For BiVO4 (P4/nbm), the biaxial strain in the (001) plane is sought at which the volume per atom equals 12.92 Å³ to within 0.03 Å³. Each run uses MACE-MPA-0 in MACE. The available settings are limited to -2, -1, 0, +1 and +2 %.

The search begins at 0 %, with a result of 13.05 Å³. It is known that stretching a crystal usually gives it more volume. With the value so far too high, the search moves to -1 %, which yields 12.91 Å³.

The target value 12.92 Å³ is reached within the tolerance, which ends the search. By interpolation, the setting for exactly 12.92 Å³ is about -0.93 %.